The search concerns Ca4SbBr2N (I-4m2) and asks which pressure brings its volume per atom to 23.82 Å³, within 0.10 Å³. The answer is obtained from PBEsol calculations in VASP 6.6.1. Calculations are available only at 0, 1, 2, 3 and 4 GPa.

The search begins at 0 GPa, where the result is 25.92 Å³. Because pressure lowers the volume per atom, a value that is too high points to 2 GPa as the next setting. This run gives 24.74 Å³.

The last two results, joined by a straight line, point to about 3.6 GPa. The nearest available setting is used, at 4 GPa, and gives 23.80 Å³. This is within the tolerance of the target, and the search ends here.